For LiNbO3 (C2/c) I look for the share of Li replaced by Na that brings the electronic permittivity to 3.63, give or take 0.01, using r2SCAN in the unnamed code. The settings available to me are 0, 25, 50, 75 and 100 %, and no others.

The first setting I try is 75 %. Result: 3.66. Too high. With a single run I cannot tell the direction, so I make a second run at 25 %, which gives 3.88. The last step went the wrong way. At 100 %, on the opposite side, I get 3.63. The result matches the target of 3.63 closely enough, so I end the search.